Calculations with PBEsol in VASP 6.6.1 were used to find at which pressure the mean nearest-neighbour distance of ZnS (zinc blende) came to 2.2828 Å, within 0.0020 Å. No runs were possible at settings other than 0, 1.5, 3, 4.5 and 6 GPa.

A first run was made at 0 GPa, giving 2.3204 Å. The value so far was too high. Since pressure usually brings the atoms closer together, the next run used 1.5 GPa, which gave 2.3065 Å. The straight line through the two latest points met the target at about 4.1 GPa. At 4.5 GPa, the nearest available setting, the result was 2.2816 Å. The result matched the target of 2.2828 Å within the tolerance, and no further runs were made.